Identifying a crystal with a specified ionisation energy among films with (001) faces

The aim is to find which of 11 films with (001) faces has an ionisation energy of 4.463 eV, within 0.100 eV. The ionisation energy is calculated for one candidate at a time with PBE in VASP 6.6.1. Earlier calculations provide the band gap for all candidates, as listed below.

```
candidate        crystal structure             film  band gap (eV)
SiGe2(001)                    Cmcm  9.9 Å, H-capped           0.50
Na2InCuP2(001)               P-4m2            7.1 Å           0.15
HfTiO4(001)                 P2_1/c            7.8 Å           2.41
MgSiO3(001)                   C2/m            5.6 Å           2.76
Al2Ga2SiO8(001)               C2/m            7.5 Å           1.52
CaMoO4(001)                 I4_1/a           11.6 Å           3.30
AgCl(001)                rock salt           16.9 Å           1.03
KF(001)                  rock salt            5.4 Å           5.01
ZnBi2O6(001)              P4_2/mnm            5.0 Å           0.42
MgTiN2(001)                   Pnma           10.7 Å           1.22
SiO2(001)                   rutile           12.1 Å           2.42
```

For films with (001) faces, earlier results indicate that the ionisation energy is mostly higher when the band gap is larger. This rule guided the next choice.

1. For the first candidate, HfTiO4(001), the result is 6.361 eV.
2. Too high a value calls for a smaller band gap. The next candidate, SiGe2(001) with 0.50 eV, gives 4.431 eV.

This crystal is therefore the one that was looked for.